For Ge4SnTe2S3 (R3m), the biaxial strain in the (0001) plane is varied until the calculated band gap equals 0.879 eV within 0.010 eV. All runs use HSE06 in VASP. All structures had first been relaxed using r2SCAN, and these calculations start from the relaxed geometries. Calculations are available only at the settings 0, +0.8, +1.6 and +2.4 %.

Starting at +1.6 %, the calculation produces 0.816 eV.

A second point is needed, as the value is too low but one run cannot show which way to go. At 0 %, the result is 0.627 eV.

The last two results, joined by a straight line, point to about +2.13 %. Since the nearest available setting is +2.4 %, the next run is made there. It gives 0.874 eV.

This meets the target of 0.879 eV within the tolerance, and the search concludes after three runs.